## Thickness of a film with (100) faces needed for a given density of states near the Fermi level of Zr3Ga2 (P4/mbm)

For Zr3Ga2 (P4/mbm), the thickness of a film with (100) faces is adjusted until the density of states near the Fermi level comes to 1.433 states/eV per atom, within 0.020 states/eV per atom. The density of states near the Fermi level is calculated with PBEsol in VASP 6.6.1. Runs are available only at 3.6, 7.3, 10.9 and 14.5 Å.

At 14.5 Å, the first run gives 1.205 states/eV per atom. The starting setting was the most extreme one available. Its value fell short of the target. Settings on the far side do not exist, so the search moved the other way. With 7.3 Å, the value is 1.423 states/eV per atom. This value lies close enough to the target of 1.433 states/eV per atom. The search is complete.